We look for a crystal with a mean nearest-neighbour distance of 2.380 Å, give or take 0.020 Å, among 11 crystals that contain gallium. The mean nearest-neighbour distance is computed for one candidate after another, with SevenNet-l3i5 in SevenNet 0.13.0. The mean atomic mass of each candidate is known beforehand and is shown below.

| candidate | structure | mean atomic mass (u) |
|---|---|---|
| AlGa6As4P3 | R3m | 59.9 |
| GaInAs2 | P3m1 | 83.6 |
| Ga3Os | P4_2/mnm | 99.8 |
| Zn3AlGaO6 | Pm | 35.3 |
| Ga2O3 | P-4m2 | 37.5 |
| AlGaAg2O4 | P-3m1 | 47.1 |
| Lu2GaInO6 | R3 | 63.0 |
| AlGaIn2P4 | R3m | 56.3 |
| ScAl2GaO6 | Cm | 26.5 |
| V2GaC | P6_3/mmc | 45.9 |
| ScGaO3 | Cm | 32.5 |

Past results for crystals that contain gallium point the way: a higher mean atomic mass has mostly come with a larger mean nearest-neighbour distance, and the choice follows from that.

The search begins with Zn3AlGaO6. Its mean nearest-neighbour distance is 1.957 Å.

Too low a value calls for a higher mean atomic mass. The candidate Lu2GaInO6, with 63.0 u, is calculated next and gives 2.086 Å.

Below the target. GaInAs2 has a higher mean atomic mass, 83.6 u, and gives 2.557 Å.

We are closing this search with no hit. Judging by the results so far and the rule we searched by, the mean atomic mass of the wanted crystal should lie between 63.0 u and 83.6 u. None of the untried candidates has a mean atomic mass in that interval. The closest was GaInAs2, with 2.557 Å.